Sought: the pressure that brings the lattice parameter c of Ni2SnBi (P-6m2) to 15.112 Å, within 0.030 Å. Each run uses SevenNet-l3i5 in SevenNet 0.13.0. Runs are restricted to 0, 4, 8 and 16 GPa, and the search is confined to these settings.

At 0 GPa, the first calculation gives 15.547 Å.

It is known that pressure usually shortens the lattice parameters. Because the current value is too high, the next run used 8 GPa and obtained 15.133 Å. That result is within the tolerance, and the search stops after two runs.